The pressure is sought at which SbSeS (C2/m) has a minimum direct gap of 1.24 eV within 0.01 eV. Each run is an LAK calculation in VASP. Geometries come from a prior relaxation with PBE+D3(BJ). Settings other than 0, 0.5, 1 and 1.5 GPa are not available.

Starting at 0 GPa gives 1.35 eV.

The first run used an extreme setting and gave a value that is too high, which leaves settings on one side only. The next is 0.5 GPa, giving 1.31 eV.

The last two runs, joined by a straight line, reach the target at about 1.38 GPa. The run at 1.5 GPa, the nearest setting, yields 1.23 eV.

The target 1.24 eV is met within the tolerance, which ends the search after three runs.